### Finding the pressure that gives LiCu2Si (Heusler) the transverse speed of sound we want

This example shows how to search for the pressure that brings the transverse speed of sound of LiCu2Si (Heusler) to 3.32 km/s, within 0.03 km/s. Each run is a PET-OMAD-S calculation in UPET. Only the following settings are available for the runs: 0, 5, 10, 15 and 20 GPa.

Starting at 0 GPa, we obtain 2.91 km/s. Because the first run was already at an extreme setting and came out too low, only settings in the other direction remain. We therefore move to 10 GPa, which gives 3.19 km/s. Fitting a straight line to the last two runs puts the target at about 14.6 GPa. Running at the nearest available setting, 15 GPa, we obtain 3.31 km/s. The result is close enough to the target value of 3.32 km/s, so no further runs are needed.